### Which of the crystals of space group R3m meets a volume per atom target

The search covers 11 crystals of space group R3m. Sought: a volume per atom of 12.255 Å³ within 0.700 Å³, calculated with MACE-MPA-0 in MACE, one candidate per run.

Candidates with their known mean atomic mass:

| candidate | mean atomic mass (u) |
|---|---|
| Ga2In2AsP3 | 67 |
| RbK3Te4Se | 88 |
| MgAl2O4 | 20 |
| BaSrTi2O6 | 42 |
| Si6SnPb | 62 |
| Zn4CdSeS4 | 58 |
| MgZn2Cd2S5 | 54 |
| NaCu3SO | 44 |
| Si3C | 24 |
| VSi2B | 29 |
| ScAuTeS | 100 |

Guide for the search: in crystals of space group R3m, earlier results pair a higher mean atomic mass mostly with a larger volume per atom. For MgAl2O4, calculated first, the result is 9.664 Å³. Being below the target, this result points to a crystal with a higher mean atomic mass. VSi2B, whose mean atomic mass is 29 u, gives 11.873 Å³. That matches the target within tolerance. The search ends with this crystal.